# Volume per atom of ZnAl6Pd (Pmmm) as a function of strain along [100] under uniaxial stress

PBEsol calculations in VASP locate the strain along [100] under uniaxial stress that gives ZnAl6Pd (Pmmm) a volume per atom of 15.34 Å³, within 0.01 Å³. The setup permits calculations at -3, -2, -1 and 0 % and at no other settings.

A first calculation at 0 % returns 15.41 Å³.

The current result is too high, and stretching a crystal usually gives it more volume. The search therefore tries -2 % next and obtains 15.34 Å³. This lies within the tolerance around the target of 15.34 Å³, so the search stops after two runs.